The aim was to find the pressure at which the lattice parameter c of Sr2ZrO4 (I4/mmm) came to 12.3072 Å, within 0.0200 Å. The runs used PBEsol in Quantum ESPRESSO 7.5. Only a fixed set of settings was available for the simulations: 0, 4, 8 and 12 GPa.

The initial run was made at 0 GPa and gave 12.6492 Å. With the current value too high, the search drew on a basic fact: pressure usually shortens the lattice parameters. Following it, the next run was made at 8 GPa and gave 12.4188 Å. Drawing a straight line through the two latest results suggested about 11.9 GPa. The nearest setting, 12 GPa, gave 12.3206 Å. The value was within the tolerance of the target, which ended the search after three runs.

The following table gathers the runs described so far, from first to last.

```
pressure (GPa)    c (Å)
0               12.6492
8               12.4188
12              12.3206
```